**Finding a target maximum zone-centre phonon frequency without LO shift among crystals that contain sodium**

Which of 13 crystals that contain sodium has a maximum zone-centre phonon frequency without LO shift of 213.49 cm⁻¹, within 30.00 cm⁻¹? We calculate the maximum zone-centre phonon frequency without LO shift with SevenNet-l3i5 in SevenNet 0.13.0, one candidate at a time.

We already know the volume per atom of each candidate from previous calculations. The values are as follows.

| candidate | structure | volume per atom (Å³) |
|---|---|---|
| Na2ZnGeO4 | C2/m | 10.9 |
| Na3Sb | P6_3/mmc | 29.9 |
| NaLaZr2O6 | P4/mmm | 14.4 |
| RbNaSe | half-Heusler | 36.5 |
| NaLaTa2O6 | P4/mmm | 13.2 |
| NaBe2BO3F2 | R32 | 11.0 |
| NaLiY2Te4 | Cm | 30.7 |
| KNaCo4Se4 | C2/m | 19.3 |
| NaYSi2O6 | P4/mmm | 9.3 |
| NaEuCd2 | P4/mmm | 30.0 |
| KNaNbBiO6 | Pmmm | 14.0 |
| NaGaSO | P3m1 | 17.8 |
| NaSb | P4/mmm | 26.4 |

Earlier results for crystals that contain sodium show that those with a larger volume per atom mostly have a lower maximum zone-centre phonon frequency without LO shift. We use this to guide the choice.

1. We begin the search with Na3Sb and obtain 181.31 cm⁻¹.
2. The value is too low. Next comes NaSb, whose volume per atom of 26.4 Å³ is smaller, and it gives 142.32 cm⁻¹.
3. Against the rule of thumb, NaSb leaves us further from the target, which shows the limits of the volume per atom as a guide. Since the value lies below the target, we move to a smaller volume per atom and take NaGaSO, at 17.8 Å³. It yields 421.18 cm⁻¹.
4. The value is too high. Next comes KNaCo4Se4, whose volume per atom of 19.3 Å³ is larger, and it gives 232.36 cm⁻¹.

This is the crystal we are looking for, so the search stops here.